Calculations with PET-MAD-S 1.6 in UPET are used to find, among 10 crystals of two elements, one whose longitudinal speed of sound is 2.9 km/s within 0.1 km/s. Candidates are taken one at a time.

Each candidate is listed below together with its mean atomic mass, which is already known.

| candidate | structure | mean atomic mass (u) |
|---|---|---|
| NbPb2 | P6_222 | 169.10 |
| ZrAg | R-3m | 99.55 |
| NbGe2 | I4/mmm | 79.39 |
| Zr2Zn | I4/mmm | 82.61 |
| Mg5Al2 | C2/m | 25.07 |
| Ge7Pb | Amm2 | 89.45 |
| MgAg | CsCl type | 66.09 |
| HgSe | wurtzite | 139.78 |
| SiSn | wurtzite | 73.40 |
| TiOs | CsCl type | 119.05 |

Previous work on crystals of two elements shows that a higher mean atomic mass usually goes with a lower longitudinal speed of sound. Within crystals of two elements, this serves as a guide when choosing which candidate to calculate.

The first candidate is SiSn, with a longitudinal speed of sound of 4.7 km/s. The result is above the target, which points to a crystal with a higher mean atomic mass. HgSe, whose mean atomic mass is 139.78 u, gives 2.9 km/s. With 2.9 km/s, HgSe meets the target of 2.9 km/s, after two runs.